The search is for one of 10 crystals that contain carbon with a minimum direct gap of 1.1 eV, give or take 0.1 eV. Each candidate is calculated in turn with WC in GPAW 26.7.0. The crystal structures were relaxed beforehand with PBE, a different method from the one used for these values. Each candidate's mean atomic mass is known in advance, as the table shows:

| candidate | structure | mean atomic mass (u) |
|---|---|---|
| GeSiC2 | P3m1 | 31.2 |
| TiSiC2 | P3m1 | 25.0 |
| Si3CO8 | C2/m | 18.7 |
| KSrCO3F | P-6m2 | 29.4 |
| NbTlC2 | P6_3mc | 80.3 |
| SiC | wurtzite | 20.0 |
| SiC | P6_3mc | 20.0 |
| SiSnC2 | P3m1 | 42.7 |
| SiCO4 | F222 | 17.3 |
| ZrSiC2 | P6_3mc | 35.8 |

Earlier results for crystals that contain carbon offer a useful guide: those with a higher mean atomic mass mostly have a smaller minimum direct gap.

SiC (P6_3mc) goes first, and its minimum direct gap comes out at 3.3 eV. The value lies above the target. A crystal with a higher mean atomic mass should help, so SiSnC2 (42.7 u) is next, giving 1.5 eV. That is too high, so the next pick has a higher mean atomic mass: NbTlC2, at 80.3 u. It gives 0.4 eV. So the search closes without a find. To reach the target of 1.1 eV, the guiding rule and the numbers gathered so far call for a mean atomic mass between 42.7 u and 80.3 u. None of the candidates left to try sits there, and the nearest value we saw was 1.5 eV, for SiSnC2.